### Memo: share of N replaced by P needed to reach a target density for BN (zinc blende)

This memo reports a search for the share of N replaced by P at which BN (zinc blende) has a density of 3.10 g/cm³, to within 0.03 g/cm³. All runs use r2SCAN in VASP 6.6.1. Only the following settings can be checked: 0, 25, 50, 75 and 100 %.

At 50 %, the starting point, the result is 3.18 g/cm³. Too high. With only one point the direction is unclear, so 75 % was tried next, giving 3.08 g/cm³. This lies within tolerance of the target of 3.10 g/cm³, and the search ends after two runs.